Which pressure brings the lattice parameter a of Al2GaSbAs2 (I-4m2) to a set value?

The task is to find the pressure at which Al2GaSbAs2 (I-4m2) has a lattice parameter a of 4.059 Å, within 0.006 Å. Calculations with SevenNet-l3i5 in SevenNet provide the answer. You can run the calculation only at 0, 2, 4 and 6 GPa.

At 0 GPa, the first calculation yields 4.178 Å.

So far the result is too high. We know that pressure usually shortens the lattice parameters. This tells us which side to search, and the next run uses 2 GPa, which gives 4.134 Å.

A straight line through the last two runs reaches the target at about 5.4 GPa. The nearest available setting is 6 GPa, which gives 4.059 Å.

That meets the target within the tolerance. The search ends here, after three runs.